Candidates from a set of 15 crystals that contain calcium are calculated one at a time with HSE06 in the unnamed code, until one shows an effective electron mass of 0.623 mₑ within 0.020 mₑ.

The table below lists the minimum direct gap of each candidate from earlier calculations.

| candidate | structure | minimum direct gap (eV) |
|---|---|---|
| Sr3CaO4 | Pm-3m | 4.862 |
| CaCu2S2 | P-3m1 | 2.377 |
| CaCu2SnSe3S | Cm | 1.605 |
| CaCu2Te2 | P-3m1 | 2.182 |
| CaPbO3 | R-3 | 3.182 |
| CaSiF6 | Fm-3m | 9.669 |
| CaO | rock salt | 5.734 |
| Ca2AuBrO2 | R-3m | 4.072 |
| CaHfN2 | I4_1/amd | 1.077 |
| Ca2GaAgTe4 | I-42m | 2.201 |
| CaCu2Se2 | P-3m1 | 1.827 |
| Ca3MgC4N8 | R-3m | 5.246 |
| Ca2ScBiO6 | R-3 | 4.275 |
| Ba2Na4SrCaBi4 | C2/m | 0.508 |
| CaSiAs2 | I-42d | 2.093 |

For crystals that contain calcium, earlier results link a larger minimum direct gap to a larger effective electron mass in most cases, which directs the search.

The search begins with CaHfN2, which yields 0.208 mₑ. To bring the value up, we select CaO, whose minimum direct gap of 5.734 eV is larger, and obtain 0.546 mₑ. Since the result is too low, the next candidate has a larger minimum direct gap. For CaSiF6 (9.669 eV), we obtain 0.626 mₑ. The result identifies this crystal as the one sought.